This search goes through 15 crystals of four elements looking for a mean nearest-neighbour distance of 2.1830 Å within 0.0500 Å. The mean nearest-neighbour distance of each candidate comes from a separate rVV10 calculation in Quantum ESPRESSO 7.5. We already have the mean atomic mass of all candidates. Here it is:

| candidate | structure | mean atomic mass (u) |
|---|---|---|
| Ge2Pb2Te3Se3 | Cm | 117.9 |
| In2Bi2Te5S | Pm | 131.8 |
| LaPbPI2 | P-6m2 | 126.2 |
| Ge2BiSbSe5 | P3m1 | 96.8 |
| LaBi2ClO4 | P4/mmm | 82.0 |
| InGe2BiS5 | P3m1 | 69.9 |
| InAuB2C2 | P-3m1 | 59.6 |
| Al2GaInN4 | P-42m | 36.8 |
| Hg3Sb2S2Cl8 | C2/m | 79.5 |
| SnBiSbTe4 | R3m | 137.1 |
| PbAs2Te2O2 | R-3m | 92.0 |
| Sc3GeSbSe7 | P3m1 | 73.5 |
| CaMgC2O6 | R-3 | 18.4 |
| AlGa4InN6 | Cmm2 | 42.1 |
| ScGe2SbSe5 | P3m1 | 78.5 |

For crystals of four elements, earlier calculations suggest that mean atomic mass and mean nearest-neighbour distance tend to rise together. The choice of the next candidate follows this trend.

The first candidate is SnBiSbTe4, and its mean nearest-neighbour distance comes out at 3.1430 Å.

We need to come down, so we try InAuB2C2, whose mean atomic mass of 59.6 u is lower. The calculation gives 2.0105 Å.

The last two results, joined by a straight line, point to a mean atomic mass near 71.4 u. Running InGe2BiS5, whose mean atomic mass of 69.9 u is the nearest among those left, gives 2.6504 Å.

Summary of the search: the results so far, together with the rule that steered it, place the wanted mean atomic mass between 59.6 u and 69.9 u. None of the candidates left untried falls within those bounds, so the search ends with no match. The closest value came from InAuB2C2, at 2.0105 Å.